For AlB3N4 (P-4m2), we searched for the biaxial strain in the (110) plane yielding an in-plane stress of 9.6 GPa within 2.0 GPa, with each run calculated at the LDA level in VASP 6.6.1. Runs can be carried out only at -3, -1.5, +1.5 and +3 %, with no intermediate settings.

The search starts at -3 % with a result of -22.5 GPa. So far the value is too low. It is known that more stretching needs more tensile stress, and the search therefore continues with -1.5 %, for which we obtain -10.7 GPa. According to a linear estimate from the last two runs, the target is reached at about +1.1 %. At +1.5 %, the closest available setting, we find 9.6 GPa. With this result inside the tolerance, the search stops, having taken three runs in total.

For completeness, every run discussed in this section is collected in the following table in chronological order.

| strain (%) | in-plane stress (GPa) |
|---|---|
| -3 | -22.5 |
| -1.5 | -10.7 |
| 1.5 | 9.6 |